Finding the pressure that gives AlN (wurtzite) a chosen lattice parameter a

This search concerns AlN (wurtzite). We want its lattice parameter a to come to 3.0863 Å, within 0.0020 Å, by choosing the pressure. Each setting is calculated with MEAM in LAMMPS. Settings in between cannot be run. The allowed settings are 0, 3, 6, 9 and 12 GPa.

We begin with 0 GPa. This gives 3.1123 Å.

So far the result is too high. Since pressure usually shortens the lattice parameters, we move to 6 GPa. The result is 3.0875 Å.

This value is close enough to the target. No further runs are needed.